The aim is to find the share of Ga replaced by Al at which the lattice parameter a of GaSb (zinc blende) reaches 6.2162 Å, within 0.0008 Å. Calculations with PBE in VASP 6.6.1 are used to answer this. Only the settings 0, 25, 50, 75 and 100 % were available for the runs.

At 75 %, the first calculation gives a value of 6.2284 Å.

This is too high, and a single run does not show which direction to go, so a second run is made at 25 %. It gives 6.2187 Å.

The direction was correct, but the step fell short. Continuing to 0 % gives 6.2158 Å.

Since this falls within the tolerance, the search is finished.

Between the runs, the value would equal 6.2162 Å exactly at roughly 3.4 %, by interpolation.